**Setting the mean nearest-neighbour distance of TiNi2Sn (Heusler) by varying the pressure**

The aim of this part is to find the pressure at which the mean nearest-neighbour distance of TiNi2Sn (Heusler) reaches 2.566 Å, to within 0.002 Å, using LDA calculations in GPAW 26.7.0. Only the settings 0, 2, 4, 6 and 8 GPa were available for the runs.

Starting at 0 GPa, the calculation returns 2.586 Å. It is known that pressure usually brings the atoms closer together. As the current value was too high, this pointed towards 4 GPa, and that run returned 2.569 Å. The last step went in the right direction but not far enough, so the next run was made further on at 6 GPa, which gives 2.561 Å. Neither 4 GPa nor 6 GPa meets the tolerance, although the target of 2.566 Å lies between their results and the two settings are neighbours. The closest result is 2.569 Å, from 4 GPa. Drawing a straight line between both results gives about 4.8 GPa for the target.